A crystal with a set density among crystals that contain sulfur

Looking among 12 crystals that contain sulfur for a density of 5.5 g/cm³ within 0.1 g/cm³. Density is calculated for one candidate at a time, with r2SCAN+SOC in the unnamed plane-wave code. Each candidate with its known mean atomic mass:

| candidate | structure | mean atomic mass (u) |
|---|---|---|
| Cu2HgGeS4 | I-42m | 66 |
| Cd6Te3SeS2 | P31m | 100 |
| ZnAg2SnS4 | I-4 | 66 |
| ZnCu2SiSe2S2 | C2 | 55 |
| NaGaSnS4 | I-4 | 49 |
| ZnCdSeS | R3m | 72 |
| NbS | NiAs type | 62 |
| Cd5HgS6 | P3m1 | 80 |
| TiSF2 | P4/mmm | 29 |
| ScS | rock salt | 39 |
| LuTaS2 | P-6m2 | 105 |
| GaAuS2 | I-42d | 83 |

Among crystals that contain sulfur, a higher mean atomic mass has mostly gone with a higher density in earlier results. The choice follows this.

1. Beginning with ZnCdSeS, the result is 5.0 g/cm³.
2. The value lies below the target, and a candidate with a higher mean atomic mass is taken: Cd5HgS6 (80 u), which gives 5.2 g/cm³.
3. By a straight line through the last two points, the target lies near 92 u in mean atomic mass. Cd6Te3SeS2 (100 u) is nearest and gives 5.4 g/cm³.

This is the crystal sought, found after three runs.